To identify, among 10 crystals of four elements, a crystal with a minimum direct gap of 1.3 eV to within 0.1 eV, HSE06@PBE calculations in GPAW are carried out for one candidate after another. Before these calculations, the structures were relaxed using PBE.

The table below gives the mean atomic mass of each candidate, which is known in advance.

```
candidate	mean atomic mass (u)
AlGa5As2P4 (P3m1)	54.11
CdHBrO (P6_3mc)	52.33
KLiTa2O6 (R3)	50.39
K3BiSbCl9 (P3m1)	54.79
Al3SbAsP (P3m1)	51.43
Zn3CdSe2S2 (P3m1)	66.33
TaInSi2O8 (I-4m2)	39.99
Ba2NaLiSb2 (P-62m)	91.35
LaY2AlO6 (P3m1)	43.97
Mg3HgSe2S2 (Pmm2)	61.95
```

Among crystals of four elements, a higher mean atomic mass has generally gone together with a smaller minimum direct gap in earlier results. The search makes use of this.

Starting with KLiTa2O6, one obtains a minimum direct gap of 4.5 eV. The next candidate, Zn3CdSe2S2, has a higher mean atomic mass, namely 66.33 u, since the last result was too high. Its value is 1.6 eV. To lower the result, a candidate with a higher mean atomic mass is needed, and Ba2NaLiSb2 (91.35 u) is calculated next, giving 1.4 eV. The target of 1.3 eV is matched to within the tolerance, and the search among the crystals stops here.